The minimum direct gap of MgSiO3 (R-3) should come to 5.2 eV, within 0.1 eV. I searched for the biaxial strain in the (0001) plane that does this, using PBEsol in VASP. We can only run it at -1.5, 0, +1.5 and +3 %.

At 0 %, the result was 6.1 eV. That is too high. One run doesn't tell which way to go, so I ran a second one at +1.5 %. It gave 5.7 eV. Drawing a straight line through the last two points gives about +3.4 %. The closest I could run was +3 %, which gave 5.2 eV. This lies within the tolerance of the target. The search took three runs.